The search concerned 9 crystals that contain gold. A maximum atomic spin moment of 6.7 μB, with a tolerance of 0.2 μB, was to be found, and the candidates were calculated one at a time at the PBE+U level with VASP 6.6.1. Values of volume per atom from earlier calculations are collected below for all candidates.

| candidate | volume per atom (Å³) |
|---|---|
| V3AuO8 (P2_1/m) | 13.1 |
| Eu4Cd13Au9 (P-6m2) | 24.4 |
| V2AgAuO4 (Ama2) | 13.0 |
| Mn2AgAuF6 (P-1) | 14.6 |
| NiAu2F5 (Cmcm) | 14.5 |
| NiAu10Pb3O12 (C2) | 15.7 |
| Eu3Au3Sb4 (I-43d) | 27.5 |
| FeNiAu2F7 (Imma) | 14.0 |
| VCdAuF6 (P-31c) | 15.0 |

In earlier results for crystals that contain gold, candidates with a larger volume per atom mostly showed a larger maximum atomic spin moment as well. The search is directed accordingly.

The search was started with Mn2AgAuF6. Its maximum atomic spin moment was found to be 4.7 μB. Since the last result was too low, a candidate with a larger volume per atom was taken. For NiAu10Pb3O12 (15.7 Å³), 1.8 μB was obtained. Against expectation, the value for NiAu10Pb3O12 lies further from the target. Evidently the volume per atom does not determine the outcome alone. The search was continued. A result below the target was obtained, so Eu3Au3Sb4 was selected, having a larger volume per atom of 27.5 Å³. The calculation gave 6.7 μB. The target of 6.7 μB is thus met within the tolerance, and the search is concluded after three runs.